Setting the Young's modulus of PdAs2 (C2/c) by varying the share of As replaced by P

Calculations with LDA in the unnamed plane-wave code are used to find the share of As replaced by P at which the Young's modulus of PdAs2 (C2/c) equals 120.6 GPa within 2.0 GPa. Runs are restricted to 0, 25, 50 and 75 %, and the search is confined to these settings.

Starting at 25 %, the result is 129.7 GPa.

Too high, but the direction is not yet clear from a single run. A second run at 75 % gives 154.3 GPa.

A linear estimate puts the target at roughly 7 %, so the next run is at 0 %, the closest setting. It gives 120.0 GPa.

That result is within the tolerance, and the search stops after three runs.